This search looks for the strain along [1-100] under uniaxial stress that brings the minimum direct gap of W3MoSeS7 (P3m1) to 1.60 eV within 0.01 eV, using CP2K with PBE. Before these calculations, the crystal structures had been relaxed with PBE+D3(BJ). The settings available for a run are -1.5, -1, -0.5 and 0 %, and nothing in between.

The first run, at 0 %, gives 1.54 eV. With the first run at the end of the range already too low, every remaining candidate lies on one side. The workflow picks -1 % and obtains 1.60 eV. This meets the target within the tolerance. The search took two runs in total.